At which pressure does the band gap of BaO (rock salt) equal 3.246 eV, within 0.009 eV? The question is answered by G0W0@PBE calculations in VASP. The structures used here had been relaxed previously with a separate method, r2SCAN. Results may be obtained at 0, 1, 2 and 4 GPa, but not at intermediate or other settings.

Starting at 2 GPa, the calculation gives 3.207 eV. The value lies below the target. To establish the direction, a second run is made at 4 GPa, with the result 3.118 eV. Drawing a straight line through the two latest results gives about 1.1 GPa for the target. The run is made at 1 GPa, the nearest available setting, and yields 3.249 eV. This result lies within the tolerance, and the search ended.